PBEsol calculations in GPAW are used to find at which biaxial strain in the (001) plane the mean nearest-neighbour distance of TiH (P4_2/mmc) equals 1.8370 Å, within 0.0010 Å. Calculations can be carried out only at the following settings: -2.4, -1.2, 0, +1.2 and +2.4 %.

The first run, at 0 %, gives 1.8492 Å.

So far the result is too high, and stretching a crystal usually moves its atoms apart. This points to -2.4 % as the next setting, which yields 1.8370 Å. This meets the target of 1.8370 Å within the tolerance, and no further runs are needed after two runs.